# Search over strain along [010] under uniaxial stress for a prescribed maximum zone-centre phonon frequency without LO shift of HfSnO4 (Cmmm)

Using VASP with PBE, we determined which strain along [010] under uniaxial stress brings the maximum zone-centre phonon frequency without LO shift of HfSnO4 (Cmmm) to 749.39 cm⁻¹, allowing a deviation of 0.90 cm⁻¹. Runs are available at -1.5, -1, -0.5 and 0 % and at no other settings.

The first run, at −0.5 %, gives 743.57 cm⁻¹. As the result lies below the target and one point alone does not show which way to proceed, we tried −1 % next, obtaining 749.41 cm⁻¹. This lies within the tolerance, and the search ends here.